On the choice of biaxial strain in the (001) plane that gives Ba2SrTi3O9 (Cmmm) a desired in-plane stress

This section follows a search for the biaxial strain in the (001) plane that gives Ba2SrTi3O9 (Cmmm) an in-plane stress of -2.092 GPa, within 0.400 GPa, the in-plane stress being calculated with rigid-ion Morse in LAMMPS. It should be kept in mind that the available settings are restricted to -2, -1, +1 and +2 %, and no calculation can be performed between or beyond them.

Starting at +1 %, one obtains 2.109 GPa.

It is known that more stretching needs more tensile stress. With the current value too high, this fixes the side on which the search must continue, and the run with -1 % returned -2.341 GPa.

This meets the target -2.092 GPa within the tolerance, which concludes the search after two runs.

If one interpolates between the runs, the value of exactly -2.092 GPa corresponds to about -0.89 %.